Goal: find which of 16 crystals of space group R-3 comes to a formation energy of -2.21 eV/atom, within 0.09 eV/atom. I ran PBEsol in the unnamed plane-wave code, one candidate after another.

The table below gives the mean nearest-neighbour distance of each candidate, taken from earlier calculations.

```
candidate   mean nearest-neighbour distance (Å)
WTeO6                                      1.90
CdTiO3                                     1.95
Li2NbBiO6                                  1.97
Ba2SrRuSe6                                 2.68
CuAg5Sn6                                   2.72
MnNiF6                                     1.84
Y3Au4                                      2.87
Y2ZnNiO6                                   1.95
Mg6TeSeO12                                 1.91
PdSnF6                                     2.01
SrHfO3                                     2.13
AlGaSe3                                    2.51
Mg3TeO6                                    1.96
CuAg4AuSn6                                 2.73
TaV6N7                                     1.95
Y3Ag4                                      2.90
```

For crystals of space group R-3, earlier results point to a pattern: a larger mean nearest-neighbour distance usually comes with a higher formation energy. That is what I went by here.

The search starts at CdTiO3, whose formation energy is -2.34 eV/atom. That is too low, so next is a crystal with a larger mean nearest-neighbour distance: PdSnF6, with 2.01 Å. It gives -1.86 eV/atom. Above the target, so I went to a smaller mean nearest-neighbour distance. Mg3TeO6 (1.96 Å) gives -2.19 eV/atom. This is the crystal I was looking for, so the search ends here.